### The biaxial strain in the (001) plane at which Hf2TiSiO8 (Cmm2) attains a given minimum direct gap

Calculations with PBEsol in VASP serve to find the biaxial strain in the (001) plane at which the minimum direct gap of Hf2TiSiO8 (Cmm2) equals 2.151 eV within 0.008 eV. No settings other than -3, -2, -1 and 0 % were accessible to the calculations.

Starting at 0 %, the result is 2.108 eV. The value from the first run, made at an extreme setting, lies below the target. With the search thus confined to one side, -2 % follows and gives 2.171 eV. Drawn through the last two runs, a straight line meets the target at about -1.4 %. The next run is at -1 %, the nearest setting, and gives 2.133 eV. The search ends without a match. The settings -2 % and -1 % are neighbours whose results bracket the target of 2.151 eV, though both miss the tolerance. The closest result is that of -1 %, at 2.133 eV, and a linear estimate puts the target at about -1.5 %.